## Setting the band gap of CsPbI3 (cubic perovskite) by pressure

For CsPbI3 (cubic perovskite), the pressure is sought that brings the band gap to 0.96 eV, within 0.02 eV, using PBEsol+D3 calculations in GPAW. Calculations are available only at 0, 0.5, 1 and 2 GPa.

The first run, at 0 GPa, gives 1.04 eV. The opening run, at an extreme setting, gave too high a value. That leaves settings on a single side. Next is 1 GPa, with a result of 0.87 eV. A straight line through the two latest results meets the target near 0.47 GPa, so the next run uses 0.5 GPa and gives 0.95 eV. The result lies close enough to 0.96 eV, within the tolerance, and the search is complete.